At which pressure does the lattice parameter a of In5Bi3 (I4/mcm) reach 8.3225 Å, within 0.0070 Å? We answer this with PBE calculations in CP2K. Settings available for runs: 0, 1, 2 and 4 GPa. Intermediate values are not covered.

A first run at 2 GPa yields 8.4025 Å. So far the result is too high. It is known that pressure usually shortens the lattice parameters, so 4 GPa is the next setting to try. It gives 8.3259 Å. This meets the target of 8.3225 Å within tolerance, and the search ends after two runs in total.